The task was to set the biaxial strain in the (001) plane so that BaZrTe6 (Amm2) had a mean nearest-neighbour distance of 3.114 Å, within 0.005 Å. Calculations with PBE+D3(BJ) in VASP answered it. The answer had to come from runs at -3, -1.5, 0, +1.5 and +3 %. Those were the only settings allowed.

First we tried 0 %. That gave 3.087 Å. We had a value that was too low. The physics was clear: stretching a crystal usually moves its atoms apart. So +1.5 % came next. Its result was 3.116 Å. With 3.116 Å at +1.5 %, the target was met. In total we made two runs. By interpolation, exactly 3.114 Å corresponded to about +1.40 %.